At which thickness of a film with (001) faces does CdO (rock salt) have a band gap of 0.95 eV? A deviation of up to 0.01 eV is accepted. The search uses HSE06 calculations run in VASP. Structures were not relaxed in this step. They had been relaxed beforehand with r2SCAN. Only the settings 7.1, 9.4, 11.8 and 14.1 Å are available for runs.

The first setting is 7.1 Å. It yields 1.05 eV. Step one took the extreme setting. The value came out too high. This leaves settings on a single side. 11.8 Å is chosen next. The result is 0.98 eV. The last step went the right way but not far enough. The next run is at 14.1 Å, further on. It gives 0.95 eV. This matches the target of 0.95 eV closely enough. The search ends.

The following table gives every run described so far. The rows follow the order in which the runs were made.

```
thickness (Å)  band gap (eV)
7.1                     1.05
11.8                    0.98
14.1                    0.95
```